### Tuning the minimum direct gap of SiC (P-6m2): a search over thickness of a film with (11-20) faces

The aim is to find the thickness of a film with (11-20) faces at which the minimum direct gap of SiC (P-6m2) reaches 1.452 eV, to within 0.010 eV. This is determined from calculations with HSE03 in VASP. Before these calculations, the structures had been relaxed using PBE. The settings open to calculation are limited to 6.2, 7.7, 9.3 and 10.8 Å.

A first run at 10.8 Å yields 1.702 eV. A value above the target from the first run, taken at an end of the range, leaves only one direction open. Next in that direction is 9.3 Å, with a result of 1.489 eV. Still short of the target, though in the right direction. Going further, to 7.7 Å, gives 1.455 eV. This lies within the tolerance, so the search ends here.